In this part we want to find the biaxial strain in its plane at which the ionisation energy of Bi4Te3S3 (single layer) reaches 5.797 eV, within 0.010 eV. To answer this we ran calculations with HSE06 in VASP 6.6.1. For the crystal structures we relied on a previous relaxation done with PBEsol. Our choice was restricted to the settings we could actually run, which were 0, +0.8, +1.6 and +2.4 %.

We started at +0.8 % and got 5.874 eV. The result is too high. With only one point the direction is unclear, so we checked +2.4 % as well: 6.004 eV. A linear estimate based on the last two runs gives about -0.15 %. We ran 0 %, as close to that as possible, and obtained 5.794 eV. That lies within the tolerance of the target, so no more runs are needed.